Which pressure gives MnNi6Pt (P4/mmm) a net spin moment per atom of 0.758 μB within 0.007 μB? Calculations with PBE in FLEUR answer this. Runs are restricted to 0, 5, 10 and 20 GPa, with no intermediate settings possible.

A first calculation at 0 GPa returns 0.900 μB. Since the first run, at the extreme setting, came out too high, the search can only move in one direction. 5 GPa comes next and gives 0.861 μB. A straight line through the last two runs reaches the target at about 18.2 GPa. The nearest available setting is 20 GPa, which gives 0.757 μB. With the result this close to 0.758 μB, within the tolerance, no further runs are needed. The search took three runs.